Volume per atom of SiSe2 (Ibam) as a function of share of Se replaced by S

The share of Se replaced by S at which the volume per atom of SiSe2 (Ibam) comes to 25.5 Å³, within 0.2 Å³, is sought. Calculations were performed with PET-MAD-S 1.6+D3(BJ) in UPET. No settings other than 0, 25, 50, 75 and 100 % were considered in the calculations.

The value obtained in the first run, at 0 %, is 28.1 Å³. A value that was too high was obtained in the first run, which used one of the two extreme settings. The remaining candidates all lay on one side, and 50 % was taken next. The result was 26.4 Å³. A straight line through the last two runs reaches the target at about 76 %. The nearest available setting is 75 %, which gives 25.5 Å³. This value lies within the tolerance, so the search was concluded after three runs.

In the table below, the runs described above are given in chronological order.

```
share replaced (%),volume per atom (Å³)
0,28.1
50,26.4
75,25.5
```